Among 10 crystals of space group Cm, one with a density of 3.366 g/cm³ (tolerance 0.080 g/cm³) is sought. Candidates are calculated one by one using PET-MAD-S 1.6 in UPET.

The mean atomic mass is already known for all candidates and is listed as follows.

```json
[
  {"candidate": "Al2GaIn3As3P3", "mean atomic mass (u)": 65.5},
  {"candidate": "Mg2Zn2TeSe3", "mean atomic mass (u)": 68.0},
  {"candidate": "Si7Sn9", "mean atomic mass (u)": 79.1},
  {"candidate": "Ga2In3As2P3", "mean atomic mass (u)": 72.7},
  {"candidate": "TaNbW2S5O3", "mean atomic mass (u)": 70.8},
  {"candidate": "Zn3HgTe4", "mean atomic mass (u)": 113.4},
  {"candidate": "AlGaIn3Sb3N2", "mean atomic mass (u)": 83.4},
  {"candidate": "Al4As3P", "mean atomic mass (u)": 45.5},
  {"candidate": "Ga5BAs6", "mean atomic mass (u)": 67.4},
  {"candidate": "AlGa2Cd3Bi3Te3", "mean atomic mass (u)": 126.1}
]
```

Earlier results for crystals of space group Cm show that those with a higher mean atomic mass mostly have a higher density. This guides the choice of candidates. AlGaIn3Sb3N2 is calculated first and gives 6.028 g/cm³. The value exceeds the target. Next is Al2GaIn3As3P3, which has a lower mean atomic mass (65.5 u). Result: 4.480 g/cm³. By a linear estimate the target corresponds to a mean atomic mass of about 52.6 u. The nearest remaining candidate, Al4As3P (45.5 u), gives 3.384 g/cm³. This is the crystal that was looked for, and the search ends.